# How the biaxial strain in the (10-10) plane can bring CdHgS2 (P3m1) to a wanted volume per atom

Using SIESTA with LDA, runs at several settings were made to find the biaxial strain in the (10-10) plane at which the volume per atom of CdHgS2 (P3m1) is 24.968 Å³, within 0.020 Å³. Only the settings 0, +0.8, +1.6 and +2.4 % were available for the runs.

Starting at 0 %, the calculation returns 24.665 Å³. Physics gives a clear hint here: stretching a crystal usually gives it more volume. With the value too low, the next setting to try was +0.8 %, and it produced 24.812 Å³. From a linear estimate based on the last two runs, the target should be reached at about +1.65 %. Running at the nearest available setting, +1.6 %, gives 24.955 Å³. This meets the target of 24.968 Å³ within the tolerance, which brought the search to an end.

The following table brings together each of these runs, listed in the order they were done.

| strain (%) | volume per atom (Å³) |
|---|---|
| 0 | 24.665 |
| 0.8 | 24.812 |
| 1.6 | 24.955 |